### Adjustment of strain along [0001] under uniaxial stress to set the transverse strain of TiMoCN (P3m1)

At which strain along [0001] under uniaxial stress does the transverse strain of TiMoCN (P3m1) come to −0.36 %, within 0.04 %? Runs with PBEsol in SIESTA were made to find out. No runs were possible between or beyond the listed settings, which were -1, -0.5, +0.5 and +1 %.

At −1 %, the first run gave 0.39 %. So far the value had been too high. It is known that a crystal that is stretched in one direction usually shrinks across it. On that basis −0.5 % was chosen next, and it gave 0.18 %. A linear estimate from the last two runs put the target at about +0.79 %. The run was made at +1 %, the nearest available, and gave −0.38 %. The result fell within the tolerance, and no further runs were needed.